## The strain along [0001] under uniaxial stress that gives AlGaBi2 (P3m1) a chosen mean nearest-neighbour distance

Task: find the strain along [0001] under uniaxial stress at which the mean nearest-neighbour distance of AlGaBi2 (P3m1) reaches 2.7260 Å, within 0.0008 Å. Calculations with PBEsol in the unnamed code answer this. Runs are possible only at -2.4, -1.6, -0.8 and 0 %.

Run one: 0 %, giving 2.7418 Å. Because stretching a crystal usually moves its atoms apart, a value that is too high calls for a move toward -1.6 %. There the result is 2.7321 Å. Drawing a straight line through the last two results puts the target at about -2.61 %. The run at -2.4 %, the nearest setting, gives 2.7262 Å. That is within the tolerance of the target, so the search ends.